Task: among 11 crystals of three elements, find one with a minimum direct gap of 2.66 eV, within 0.10 eV. I compute one candidate at a time, using optB88-vdW in SIESTA 5.4.2. All structures had been relaxed with r2SCAN first. The mean atomic mass is known in advance for all candidates:

| candidate | structure | mean atomic mass (u) |
|---|---|---|
| Sc2Si2O7 | Fd-3m | 23.46 |
| TaNbO5 | P2/m | 50.55 |
| Sc3AlN4 | C2/m | 27.23 |
| HfPbO3 | cubic perovskite | 86.74 |
| Si5SnC6 | P3m1 | 27.60 |
| TaNO | C2/m | 70.32 |
| Ba3In2O6 | I4/mmm | 67.06 |
| ZnCd5Se6 | P3m1 | 91.77 |
| HfTi3O8 | P-42m | 37.51 |
| MgTiO3 | P4mm | 24.03 |
| YClO | P4/nmm | 46.79 |

For crystals of three elements, I know from earlier results that the minimum direct gap is mostly smaller when the mean atomic mass is higher. I pick candidates accordingly.

I start with MgTiO3. Its minimum direct gap comes out at 3.22 eV. That is above the target. Next is Si5SnC6, with a higher mean atomic mass of 27.60 u. Result: 2.70 eV. Si5SnC6 meets the target with 2.70 eV.